Target: formation energy of -0.4236 eV/atom, tolerance 0.0400 eV/atom. Candidates: 11 crystals that contain sulfur. Method: LDA. Program: GPAW 26.7.0. Calculations are made one candidate at a time.

Each candidate is listed with its mean atomic mass, which does not need to be calculated.

```json
[
  {"candidate": "GaInSeS", "structure": "P6_3mc", "mean atomic mass (u)": 74},
  {"candidate": "Hg4SeS3", "structure": "P-43m", "mean atomic mass (u)": 122},
  {"candidate": "NbMoSe2S2", "structure": "P3m1", "mean atomic mass (u)": 68},
  {"candidate": "Mg4Te2SeS", "structure": "Pm", "mean atomic mass (u)": 58},
  {"candidate": "Y4P2S3", "structure": "P-6m2", "mean atomic mass (u)": 57},
  {"candidate": "CsTiSeS", "structure": "Pmm2", "mean atomic mass (u)": 73},
  {"candidate": "NbWMo2S8", "structure": "P-6m2", "mean atomic mass (u)": 60},
  {"candidate": "Al2Cu2Se3S", "structure": "C2", "mean atomic mass (u)": 56},
  {"candidate": "ZrHfS6", "structure": "Pm", "mean atomic mass (u)": 58},
  {"candidate": "LiAgS", "structure": "Cmcm", "mean atomic mass (u)": 49},
  {"candidate": "TaSnS4", "structure": "P-6m2", "mean atomic mass (u)": 71}
]
```

In earlier results for crystals that contain sulfur, crystals with a higher mean atomic mass mostly also had a higher formation energy, and this is used to direct the search.

The first candidate is NbMoSe2S2. Its formation energy is -0.9851 eV/atom.

Below target. Selecting a higher mean atomic mass: GaInSeS, mean atomic mass 74 u, result -0.5749 eV/atom.

The value is too low. Hg4SeS3, with its higher mean atomic mass of 122 u, is calculated next and yields -0.2654 eV/atom.

Search terminated without result. From the results so far and the search rule, the sought crystal should have a mean atomic mass between 74 u and 122 u. None of the untried candidates falls in this interval. Closest value obtained: -0.5749 eV/atom, for GaInSeS.